One by one, 9 films that contain niobium can be calculated with PBEsol in SIESTA 5.4.2. The question is which of them has a density of states near the Fermi level of 1.5 states/eV per atom, within 0.1 states/eV per atom. Earlier calculations supply one number per candidate, the mean nearest-neighbour distance:

```
candidate        crystal structure                     film  mean nearest-neighbour distance (Å)
Nb2CN(10-10)                 P-3m1                    5.2 Å                                 2.13
Nb3Mo2N5(11-20)                  –   7 Å, Mo at the surface                                 2.12
NbInNi2(110)                P4/mmm                    8.9 Å                                 2.51
Ti2NbCu3(11-20)                  –   8 Å, Nb at the surface                                 2.47
NbMo(100)                     P2/m                    3.7 Å                                 2.46
Hf2Nb(11-20)                     –  10 Å, Nb at the surface                                 2.82
Nb3CN2(010)                   Amm2                    9.1 Å                                 2.06
NbP(11-20)                 WC type                    6.6 Å                                 2.47
NbW2Mo2(100)                     –  13 Å, Nb at the surface                                 2.67
```

A pattern from earlier results for films that contain niobium helps here: those whose mean nearest-neighbour distance is larger mostly have a density of states near the Fermi level that is higher. For Hf2Nb(11-20), the first candidate, the result is 1.7 states/eV per atom. The value is above the target, so the next choice is NbInNi2(110), with a smaller mean nearest-neighbour distance of 2.51 Å, and it gives 0.6 states/eV per atom. The last two results, taken along a straight line, suggest a mean nearest-neighbour distance of about 2.76 Å. Among the remaining candidates, NbW2Mo2(100) with 2.67 Å lies closest. Its result is 0.7 states/eV per atom. The search ends without a match. Going by the results so far and the rule that steered the search, the crystal sought should have a mean nearest-neighbour distance between 2.67 Å and 2.82 Å, yet none of the untried candidates falls in that range. The closest result came from Hf2Nb(11-20), at 1.7 states/eV per atom.